For PbS (rock salt), a transverse speed of sound of 1.92 km/s is targeted, with a tolerance of 0.01 km/s. The share of S replaced by Te is varied, and each setting is calculated with r2SCAN in VASP 6.6.1. The available runs cover the settings 0, 25, 50, 75 and 100 %. No other setting can be run.

The search begins at 25 %, which gives 1.99 km/s. Since the value is too high and one run gives no direction, the next run is at 75 %. It yields 1.86 km/s. A straight line through the last two runs reaches the target at about 52 %. The nearest available setting is 50 %, which gives 1.92 km/s. This value is within the tolerance. The search ends after three runs.